**Matching a set density of states near the Fermi level across crystals of space group Imm2**

The target is a density of states near the Fermi level of 0.32 states/eV per atom, within 0.01 states/eV per atom. The candidates are 12 crystals of space group Imm2. One candidate at a time is calculated with r2SCAN+rVV10 in VASP 6.6.1. These calculations start from structures relaxed with rev-vdW-DF2.

The table gives the known mean atomic mass for every candidate.

| candidate | mean atomic mass (u) |
|---|---|
| SnC | 65 |
| Si2GeC2 | 31 |
| GeSn2C2 | 67 |
| Si3C2 | 22 |
| Si2SnC3 | 35 |
| AlIr3Pb2I2 | 159 |
| Sn3C2 | 76 |
| TiSi2C3 | 23 |
| TaSi2C3 | 46 |
| Ge3C2 | 48 |
| AlPt3Pb2I2 | 160 |
| AlPd3Pb2I2 | 127 |

Among crystals of space group Imm2, a higher mean atomic mass mostly goes with a higher density of states near the Fermi level. This rule comes from earlier results. It is used to pick the next candidate. First, Ge3C2 is calculated. It gives 0.14 states/eV per atom. The result falls short. Next comes AlPd3Pb2I2, with a higher mean atomic mass of 127 u. The calculation gives 0.32 states/eV per atom. This crystal is the one that was looked for.